Which of these 8 crystals of 5 elements reaches an effective hole mass of 2.4 mₑ, to within 0.1 mₑ? Candidates were calculated one by one, LDA in VASP. Before these calculations, all crystal structures were relaxed with PBE. For reference, here is the band gap of every candidate, taken from earlier calculations:

```
candidate      structure  band gap (eV)
Lu2TaNbSi4O16      P-4m2            2.6
ZrSi2GeN4O2           P1            3.1
Ba3ZrTiSnO9         Amm2            2.5
Cs2SnI3BrCl2          Cm            0.6
BaSrTiSnO6          Pmmm            2.4
Y2Sc4AlInN8          P-1            0.5
Zn4Si2GeSnN8          P1            1.8
Sn2Pb4TeSeS4        Amm2            0.7
```

In crystals of 5 elements, the band gap and effective hole mass have mostly moved together in earlier results: a larger band gap, a larger effective hole mass. That is used to pick the next candidate.

Starting with ZrSi2GeN4O2, the effective hole mass comes out as 2.9 mₑ.

Too high, so next a crystal with a smaller band gap: Ba3ZrTiSnO9 (2.5 eV), which gives 1.3 mₑ.

A linear estimate through the last two runs gives about 2.9 eV in band gap. The closest candidate not yet run is Lu2TaNbSi4O16, at 2.6 eV. It gives 2.4 mₑ.

That is close enough to 2.4 mₑ to be within the tolerance, so this crystal is the one sought.